At what thickness of a film with (010) faces does KCSN (Pbcm) reach a band gap of 4.120 eV, to within 0.010 eV? Calculations with vdW-DF-C09 in SIESTA answer this. Before these calculations, all structures had been relaxed using PBEsol. The runs are restricted to 6.6, 9.9, 13.1 and 16.4 Å. No other settings can be used.

Starting at 6.6 Å, the result is 4.365 eV.

The first run used the setting at one end of the range, and its value came out too high. That leaves only the settings on one side, so 13.1 Å is tried next. It gives 4.120 eV. This meets the target of 4.120 eV within the tolerance, so no further runs are needed.